**Worked example: the biaxial strain in the (11-20) plane at which TiO2 (P6_222) reaches a given minimum direct gap**

Worked exercise: using PBEsol in SIESTA, determine the biaxial strain in the (11-20) plane for which the minimum direct gap of TiO2 (P6_222) equals 3.697 eV to within 0.006 eV. Only the settings -4.5, -3, -1.5 and 0 % can be computed. Intermediate values are not available.

A first calculation at 0 % yields 3.574 eV. With the first run made at a limit of the range and its value too low, settings on only one side are left for consideration. -1.5 % is selected next. The result is 3.636 eV. Drawing a straight line through the two most recent results, we expect the target near -3.0 %. We therefore run at -3 %, the closest setting to hand, and obtain 3.678 eV. The last step went the right way but not far enough, so we go further, to -4.5 %. This gives 3.699 eV. This lies within the tolerance, so we are finished after four runs.